The question is at which biaxial strain in the (001) plane the density of Zn2SiGeN4 (P2_1) reaches 5.64 g/cm³, within 0.02 g/cm³. It is answered by PBEsol calculations in VASP. No settings other than -3, -1.5, 0, +1.5 and +3 % are accessible for the runs.

At 0 %, a value of 5.53 g/cm³ is found in the first run. Because stretching a crystal usually lowers its density, a value that is too low indicates on which side the next setting should lie. The setting -1.5 % was taken and yielded 5.64 g/cm³. The result lies close enough to the target, and no further runs are needed. In total, two runs were made.